Question: at which share of Sn replaced by Hf does the band gap of Si2GeSn3N8 (Pm) reach 3.2 eV, within 0.1 eV? Calculations with GLLB-SC in GPAW 26.7.0 answer it. The atomic positions and cells were relaxed with PBEsol before this step. The set of possible settings is fixed. It consists of 0, 33.3, 66.7 and 100 %.

At 100 %, the first run gives 3.9 eV.

A value that is too high at an end setting leaves one direction open. The search takes that direction. 33.3 % gives 3.0 eV.

Between 33.3 % and 100 % the value crosses the target. The run at 66.7 % gives 3.2 eV.

This meets the target: 66.7 %, with 3.2 eV. It took three runs.